Wanted is the biaxial strain in the (0001) plane at which the minimum direct gap of GaAlN2 (P3m1) comes to 3.729 eV, give or take 0.030 eV. The answer comes from calculations with HSE06@PBE in GPAW 26.7.0. All calculations start from structures relaxed with PBE. Runs are possible only at 0, +0.75, +1.5 and +2.25 %.

The first run is at 0 % and gives 3.986 eV. The first run used a setting at one end of the range. Its value was too high. Only settings on one side remain. The next run uses +0.75 %. It gives 3.921 eV. The step helped but did not reach the target. A further step to +1.5 % gives 3.809 eV. Joined by a straight line, the last two runs reach the target at about +2.04 %. So the next run is at +2.25 %, the nearest setting available. It gives 3.661 eV. No setting meets the target. The target 3.729 eV falls between the results for +1.5 % and +2.25 %, which are neighbours. Both miss the tolerance. The nearer one is +2.25 %, at 3.661 eV. Linear interpolation gives about +1.91 %.